The band gap of Rb2S (antifluorite) depends on the pressure. Which pressure gives 3.627 eV, within 0.030 eV? HSE06 calculations in VASP 6.6.1 are used to find out. The calculations use structures relaxed beforehand with PBEsol. Runs are available only at 0, 2, 4, 6 and 8 GPa.

First run: 0 GPa, giving 3.028 eV. Since the first value was too low and came from an end setting, the search can only move one way. It moves to 2 GPa, which gives 3.253 eV. By a straight line through the last two results, the target lies near 5.3 GPa. So the next run is at 6 GPa. It gives 3.542 eV. The last two runs, joined by a straight line, point to about 7.2 GPa. The closest available setting is 8 GPa, which gives 3.646 eV. This meets the target of 3.627 eV. No further runs.